Using PBEsol in VASP, we calculate the work function of 10 films with (100) faces that contain tin one after the other until one reaches 4.438 eV within 0.030 eV. For each candidate, the mean nearest-neighbour distance is already known from previous calculations. The table collects these values.

| candidate | crystal structure | film | mean nearest-neighbour distance (Å) |
|---|---|---|---|
| Al3Sn(100) | I4/mmm | 4.3 Å | 2.88 |
| Si2Sn(100) | – | 9 Å, Si at the surface | 2.81 |
| VSnO4(100) | Cmmm | 9.7 Å | 1.91 |
| Si2Ge2SnC(100) | Imm2 | 5.4 Å | 2.17 |
| Ni2CuSn(100) | Ama2 | 8.5 Å | 2.52 |
| CoAg2Sn(100) | P4/nmm | 6.1 Å | 2.60 |
| Al2Sn2IBrN4(100) | – | 7 Å, I at the surface | 2.02 |
| Rb2BaZn6Sn6(100) | – | 7 Å, Rb at the surface | 2.88 |
| PdSn(100) | Pnma | 6.1 Å | 2.64 |
| CuAg2Sn(100) | Pmmn | 9.2 Å | 2.78 |

The choice of the next candidate follows a trend seen in earlier results for films with (100) faces that contain tin: a larger mean nearest-neighbour distance mostly comes with a smaller work function.

We begin with PdSn(100), which gives 4.324 eV. The value lies below the target. We therefore choose CoAg2Sn(100), with a smaller mean nearest-neighbour distance of 2.60 Å, and obtain 4.423 eV. Here the result agrees with the target of 4.438 eV, which identifies this crystal as the one sought.